# Ta2W2Mo3 (C2/m): mean nearest-neighbour distance as a function of biaxial strain in the (001) plane

Which biaxial strain in the (001) plane gives Ta2W2Mo3 (C2/m) a mean nearest-neighbour distance of 2.718 Å? The tolerance is 0.003 Å. Runs with PET-OMat-S in UPET 0.3.1 settle this. The permitted settings are -2.4, -1.6, -0.8 and 0 %. Runs at other settings are not possible.

Starting at 0 % gives a value of 2.754 Å.

The value so far is too high. It is known that stretching a crystal usually moves its atoms apart. The next setting is chosen on the side this points to. That setting is -1.6 %. It gives 2.727 Å.

A straight line through the last two runs reaches the target at about -2.13 %. The nearest available setting is -2.4 %. It gives 2.711 Å.

Between -2.4 % and -1.6 % there is no further setting. Their results enclose the target of 2.718 Å. Each misses the tolerance. The best available result is 2.711 Å, from -2.4 %. Interpolating linearly gives about -2.05 % for the target.